We search 11 crystals that contain ruthenium for one with a density of states near the Fermi level of 0.302 states/eV per atom to within 0.040 states/eV per atom, computing each candidate in turn with TPSS in VASP. These calculations start from structures relaxed with PBEsol.

The following table gives the known mean atomic mass of every candidate.

```
candidate           mean atomic mass (u)
NbRuO4 (Cmmm)                       43.0
NiRu3 (Immm)                        90.5
Lu2FeRuSi2 (P-4m2)                  93.8
SrCaRu2O6 (Amm2)                    42.6
PtRu3 (Immm)                       124.6
Ni3Ru (Pmmn)                        69.3
CaRu2AsP (I4mm)                     69.6
VRuO4 (Cmmm)                        36.0
FeRuBi2O6 (C2/m)                    67.1
AgIrRu2 (C2/m)                     125.6
Ba2TiRuO6 (P4/mmm)                  52.0
```

Among crystals that contain ruthenium, previous calculations indicate that those with a higher mean atomic mass tend to have a higher density of states near the Fermi level. The search uses this trend.

We start with PtRu3, which gives 1.407 states/eV per atom.

The result exceeds the target. We turn to Ba2TiRuO6, whose mean atomic mass is lower at 52.0 u, and obtain 0.324 states/eV per atom.

Ba2TiRuO6 meets the target with 0.324 states/eV per atom, after two runs.